### Maximum zone-centre phonon frequency without LO shift across crystals of space group P3m1: looking for a match to the target

This entry follows a search among 10 crystals of space group P3m1 for a maximum zone-centre phonon frequency without LO shift of 444 cm⁻¹, to within 20 cm⁻¹. Each candidate was calculated in turn with PBEsol+D3(BJ) in GPAW.

The mean nearest-neighbour distance of each candidate is known from earlier calculations and listed below.

| candidate | mean nearest-neighbour distance (Å) |
|---|---|
| Zn4TeSe2S | 2.3943 |
| BeCdSeS | 2.2606 |
| GaInP2 | 2.3985 |
| Al2GaP3 | 2.3513 |
| Ga4Te2SeS | 2.4707 |
| ZnCdSe2 | 2.4648 |
| Al2InBP4 | 2.2339 |
| Al3AsP2 | 2.3657 |
| GaBP2 | 2.0675 |
| GaBSbP | 2.1354 |

Earlier results for crystals of space group P3m1 show that those with a larger mean nearest-neighbour distance mostly have a lower maximum zone-centre phonon frequency without LO shift. This guides the choice of the next candidate.

1. Starting with GaBSbP, the calculated maximum zone-centre phonon frequency without LO shift is 685 cm⁻¹.
2. Since the value is too high, the next candidate should have a larger mean nearest-neighbour distance. That is Al2GaP3, at 2.3513 Å, and it yields 455 cm⁻¹.

That matches the target of 444 cm⁻¹, and the search ends with this crystal.